For CaSi2 (R-3m), a density of 2.47 g/cm³ is targeted, with a tolerance of 0.01 g/cm³. The pressure is varied, and each setting is calculated with PBEsol in the unnamed code. Each calculation must use one of the settings 0, 1, 2 and 4 GPa. Settings outside this list are not available.

The first run, at 0 GPa, gives 2.44 g/cm³. The last result was too low. The correction follows from the fact that pressure raises the density. The next run was made at 2 GPa. This gave 2.51 g/cm³. A straight line through the last two runs reaches the target at about 0.9 GPa. The nearest available setting is 1 GPa, which gives 2.47 g/cm³. This result lies within the tolerance, so the search ends here.